We look for the share of P replaced by As at which AlP (wurtzite) has a band gap of 1.81 eV, within 0.01 eV, and run PBE calculations in the unnamed code to find it. A run is possible at 0, 16.7, 66.7, 83.3 and 100 %, and at no setting in between or beyond.

At 0 %, the first calculation yields 1.96 eV. A value that is too high at the outermost setting leaves only one direction open. The search therefore tries 16.7 % next and obtains 1.91 eV.

A linear estimate from the last two runs puts the target near 50 %. We run at 66.7 %, the closest setting available, and obtain 1.82 eV. The result is close enough to the target, and no further run is needed.